Search over strain along [100] under uniaxial stress for GeO2 (rutile). Goal: uniaxial stress 2.3 GPa ± 0.3 GPa. Each run uses PBEsol in VASP 6.6.1. Runs are available only at -1.6, -0.8, +0.8 and +1.6 %.

Run 1 at -0.8 % yields -1.3 GPa. The last result was too low. Given that more stretching needs more tensile stress, +1.6 % is chosen next. It yields 2.8 GPa. The results at -0.8 % and +1.6 % enclose the target, so +0.8 %, which lies between them, is tried next. Result: 1.4 GPa. The search ends without a match. Settings +0.8 % and +1.6 % are adjacent and bracket the target of 2.3 GPa. Neither result is within tolerance. Closest: +1.6 %, with 2.8 GPa. A straight line between them gives about +1.31 %.

All runs described above are listed below in the order performed.

```
strain (%)  uniaxial stress (GPa)
-0.8                         -1.3
1.6                           2.8
0.8                           1.4
```